The aim was to identify which of 12 crystals of space group Pmmn that contain silver had a formation energy of 0.3063 eV/atom within 0.0070 eV/atom. Candidates were calculated one after the other with PET-OMat-S in UPET.

For each candidate, the mean nearest-neighbour distance had been obtained in earlier calculations. These values are shown below.

```
candidate  mean nearest-neighbour distance (Å)
AgAu                                     2.912
AgPd                                     2.811
CuAg                                     2.678
Cu2AgSn                                  2.735
Cu3Ag                                    2.581
AgPt                                     2.796
NiAg2Sn                                  2.753
CuAg2Sn                                  2.870
Ag3Sn                                    2.979
Ag3Sb                                    2.991
Ag2PdSn                                  2.846
Co3Ag                                    2.480
```

Among crystals of space group Pmmn that contain silver, a larger mean nearest-neighbour distance had mostly gone with a lower formation energy in earlier results, and this was used to select the next candidate.

1. The first candidate was Ag2PdSn, with a calculated formation energy of -0.2050 eV/atom.
2. To raise the result, we selected Co3Ag, whose mean nearest-neighbour distance of 2.480 Å was smaller, and obtained 0.3100 eV/atom.

This crystal was accordingly the one sought, and no further candidates were examined after two runs.